## Thickness of a film with (100) faces needed for a given ionisation energy in TiO2 (Pbcn)

At which thickness of a film with (100) faces does TiO2 (Pbcn) reach an ionisation energy of 7.787 eV, within 0.004 eV? Runs with PBEsol in VASP 6.6.1 answer this. Runs are possible only at 4.5, 6.8, 9.1 and 11.3 Å.

Starting at 4.5 Å: 7.897 eV. Starting at an end of the range gave a value that was too high. That leaves settings on one side only. The next run uses 6.8 Å and gives 7.822 eV. Moving further in the same direction, to 9.1 Å: 7.790 eV. Close enough to the target of 7.787 eV. Search finished.

Below is each run from this entry, listed in the order it was made.

| thickness (Å) | ionisation energy (eV) |
|---|---|
| 4.5 | 7.897 |
| 6.8 | 7.822 |
| 9.1 | 7.790 |